# Tuning the lattice parameter b of K2Sr8Si3S5 (Fmm2) by pressure

Calculations with PBE, performed in SIESTA, are used to determine the pressure at which K2Sr8Si3S5 (Fmm2) attains a lattice parameter b of 15.690 Å, within 0.020 Å. Results may be obtained at 0, 0.5, 1 and 1.5 GPa, but not at intermediate or other settings.

The first run, at 0 GPa, gives 16.136 Å. At this stage the result was too high. It is known that pressure usually shortens the lattice parameters. Accordingly, the search moved to 1 GPa, where the calculated value was 15.838 Å. A straight line through the last two runs reaches the target at about 1.50 GPa. The nearest available setting, 1.5 GPa, gives 15.703 Å. As this is within the tolerance of the target value, no further runs were made. The search required three runs.